I want to find the biaxial strain in the (001) plane at which Ba2SrPbO (P4/mmm) has a mean nearest-neighbour distance of 2.912 Å, within 0.001 Å. For this I use PET-MAD-S 1.6 in UPET 0.3.1. For this question I work with the settings 0, +1.2, +2.4 and +3.6 % only, because those are the ones at which a run can be done.

I begin at 0 %, which gives 2.899 Å.

I have a value that is too low. Because stretching a crystal usually moves its atoms apart, the next setting to try is +1.2 %, and it yields 2.903 Å.

A straight line through the last two runs reaches the target at about +3.9 %. The nearest setting available is +3.6 %, which gives 2.919 Å.

If the value changed linearly, the target would be reached at about +2.5 %. The closest available setting is +2.4 %. It gives 2.912 Å.

This is near enough to 2.912 Å, and the search is finished.